# Search over biaxial strain in the (0001) plane for the wanted density of SiC (P6_3mc)

This part of the work searches over biaxial strain in the (0001) plane for SiC (P6_3mc) until its density matches 3.09 g/cm³ to within 0.01 g/cm³, using revPBE calculations in GPAW 26.7.0. The available settings are 0, +0.5, +1 and +1.5 %, and nothing in between can be run.

The first run, at 0 %, gives 3.12 g/cm³. Our current value is too high, and stretching a crystal usually lowers its density. That tells us which side to search, so the next setting was +1 %, giving 3.07 g/cm³. From the last two points, a straight line hits the target at roughly +0.60 %. The closest setting on offer is +0.5 %, with a result of 3.09 g/cm³. That is within the tolerance, so the search ends here after three runs.